## A search of crystals that contain yttrium for a given longitudinal speed of sound

Task: find which of 13 crystals that contain yttrium has a longitudinal speed of sound of 6.81 km/s, within 0.09 km/s. Longitudinal speed of sound is calculated one candidate at a time with SevenNet-l3i5+D3(BJ) in SevenNet. Known mean atomic mass for all candidates is listed below.

```
candidate          mean atomic mass (u)
YScTa2O8 (P2)                     51.98
YScO3 (Pnma)                      36.37
Y3AlO6 (R3)                       38.97
LuYO3 (P3m1)                      62.37
Gd3YSc4O12 (Pm)                   46.62
Y2HfTiO7 (Cm)                     46.92
Li2YBiS4 (C2/m)                   55.00
Y4Hf3TiO14 (R-3m)                 52.86
GdYSc2O6 (Pmn2_1)                 43.21
Y4HfTi3O14 (R-3m)                 40.99
LaYTa2O8 (P2)                     59.81
YInO3 (R32)                       50.34
LaY2AlO6 (R3)                     43.97
```

In earlier results for crystals that contain yttrium, the mean atomic mass and the longitudinal speed of sound mostly move in opposite directions. A candidate with a higher mean atomic mass is therefore expected to have a lower longitudinal speed of sound.

The first candidate is Gd3YSc4O12, with a longitudinal speed of sound of 6.53 km/s.

To raise the value, LaY2AlO6 (mean atomic mass 43.97 u, so lower) is tried: 6.41 km/s.

LaY2AlO6 shifted the value the wrong way. Mean atomic mass does not account for everything here. Y4HfTi3O14 follows, chosen for its lower mean atomic mass of 40.99 u. Result: 7.46 km/s.

Linear estimate: mean atomic mass near 42.83 u. The nearest remaining candidate, GdYSc2O6 at 43.21 u, gives 6.78 km/s.

That meets the target within the tolerance. This crystal is the one sought, and the search ends here.